The question is which of 8 crystals of space group Pnma has a mean nearest-neighbour distance of 2.829 Å to within 0.030 Å. The mean nearest-neighbour distance is obtained candidate by candidate from r2SCAN calculations in the unnamed code.

For each candidate, the mean atomic mass is known in advance, as the following table shows.

```
candidate  mean atomic mass (u)
InS                          73
VCoSi                        46
BaPb2                       184
CsSnBr3                      98
CsGeBr3                      89
CsPbBr3                     116
Bi2Se3                      131
Li2HIO                       32
```

Among crystals of space group Pnma, a higher mean atomic mass has mostly gone together with a larger mean nearest-neighbour distance in earlier results. This trend, which we apply only within crystals of space group Pnma, guides our choice.

Beginning with VCoSi, we find a mean nearest-neighbour distance of 2.315 Å. The result is too low, so we pick CsSnBr3, which has a higher mean atomic mass of 98 u. Its calculation gives 3.018 Å. The linear estimate from the last two results is a mean atomic mass of roughly 84 u. Among those left, CsGeBr3, at 89 u, is nearest, and its calculation gives 2.894 Å. The value is too high. A lower mean atomic mass should help, so we take InS, whose mean atomic mass is 73 u, and obtain 2.574 Å. After four runs, the search stops without finding the crystal it was meant to find. The rule behind the search and the values obtained so far place the wanted mean atomic mass between 73 u and 89 u, but no remaining candidate has a mean atomic mass in that range. Of the crystals computed, CsGeBr3 came closest, with 2.894 Å.